The aim is to find the biaxial strain in its plane at which the band gap of HfSeS (single layer) reaches 1.182 eV, within 0.010 eV. Calculations with PBE in CP2K are used to answer this. At settings other than 0, +0.8, +1.6 and +2.4 %, no runs could be done.

The search begins at 0 %, and the result there is 0.896 eV.

With the first run at the limit of the range and its value too low, only the settings on the far side were left to try. +1.6 % came next and gave 1.090 eV.

A straight line through the last two runs reaches the target at about +2.36 %. The nearest available setting is +2.4 %, which gives 1.180 eV.

The difference from the target is within the tolerance, and the search was complete after three runs.